The mean nearest-neighbour distance of crystals of space group R3m that contain sulfur: a screening for a specified value

Calculations with r2SCAN+D3(BJ) in VASP are used to find which of 11 crystals of space group R3m that contain sulfur has a mean nearest-neighbour distance of 2.718 Å to within 0.020 Å, treating one candidate at a time.

For all candidates, the mean atomic mass is available beforehand, as listed below.

```
candidate	mean atomic mass (u)
SnTeS	93
AgBiS2	95
ReMoS4	68
Zn2In2S5	58
BiSbS3	85
Ga2SeS	63
InBi3S6	93
Bi2Sb2Se3S3	99
In8Se7S	94
MoSeS	69
W2Se3S	106
```

Among crystals of space group R3m that contain sulfur, earlier results indicate that a higher mean atomic mass mostly goes with a larger mean nearest-neighbour distance. The search uses this as a guide. The first calculation concerns Bi2Sb2Se3S3. Its mean nearest-neighbour distance comes out at 2.781 Å. Because the result lies above the target, the choice falls on a crystal with a lower mean atomic mass, namely InBi3S6 (93 u). The calculated value is 2.717 Å. With this result inside the tolerance, the search identifies this crystal as the one sought.